# Determination of the strain along [1-100] under uniaxial stress at which SiO2 (P6_422) attains a target volume per atom

The aim was to find the strain along [1-100] under uniaxial stress for which the volume per atom of SiO2 (P6_422) equals 13.824 Å³ to within 0.007 Å³. To this end, PBEsol calculations were run with VASP 6.6.1. The accessible settings are restricted to -1.5, -0.75, 0, +0.75 and +1.5 %, and no runs are possible at any other value.

The first run, at 0 %, gave 13.856 Å³. A value that is too high has been obtained up to this point. Since stretching a crystal usually gives it more volume, the setting -1.5 % is selected next, and the result is 13.781 Å³. A straight line through the last two runs reaches the target at about -0.64 %. The nearest available setting, -0.75 %, was used next and gave 13.819 Å³. The tolerance is met, and the search is concluded with three runs in total.